### Mn2Ga (I4/mmm): search over share of Mn replaced by Cr for a target volume per atom

Question for this entry: at which share of Mn replaced by Cr does the volume per atom of Mn2Ga (I4/mmm) come to 11.68 Å³ (within 0.04 Å³)? I answer it with r2SCAN runs in GPAW 26.7.0. My runs have to be done at one of 0, 25, 50, 75 and 100 %.

At 50 % the result is 11.88 Å³. The value is above the target. To find out which way to move, I ran 0 %, which gives 11.51 Å³.

The last two runs, joined by a straight line, point to about 23 %. The closest I can take is 25 %, which gives 11.68 Å³. That matches 11.68 Å³ within tolerance. Done.